To find the biaxial strain in the (0001) plane at which CaPd5 (P6/mmm) attains a maximum zone-centre phonon frequency without LO shift of 258 cm⁻¹, within 2 cm⁻¹, we performed a series of SevenNet-0 calculations with SevenNet. Since runs are possible only at -1.6, -0.8, 0, +0.8 and +1.6 %, the answer is restricted to these values.

The search started from 0 %, which gives a value of 252 cm⁻¹. The result lies below the target. Because one run alone does not indicate the direction of change, we carried out a second calculation at -1.6 %, which yields 273 cm⁻¹. From a linear estimate through the previous two runs, the target should lie at about -0.46 %. The closest setting that can be used is -0.8 %, and it gives 262 cm⁻¹. No available setting reached the target of 258 cm⁻¹ within the tolerance. Although it lies between the results for the adjacent settings -0.8 % and 0 %, both miss it, with -0.8 % coming closest at 262 cm⁻¹. A straight line between the two results would reach the target at about -0.48 %.

The runs described above are summarized in the following table in the sequence in which they were made.

| strain (%) | max. phonon at Γ, no LO shift (cm⁻¹) |
|---|---|
| 0 | 252 |
| -1.6 | 273 |
| -0.8 | 262 |